The goal is a mean nearest-neighbour distance of 1.918 Å for TiSiC2 (P6_3mc), with a tolerance of 0.001 Å. We vary the strain along [1-100] under uniaxial stress and calculate each case with SevenNet-l3i5 in SevenNet 0.13.0. The choice is restricted. Runs are possible at -4.5, -3, -1.5 and 0 %, and not at values in between.

The search begins at 0 %, and this run gives 1.922 Å. Here the result is too high. Since stretching a crystal usually moves its atoms apart, we can tell where to look rather than guess. The next run uses -1.5 %, and it yields 1.919 Å. That value is near enough to the target, so we stop after two runs.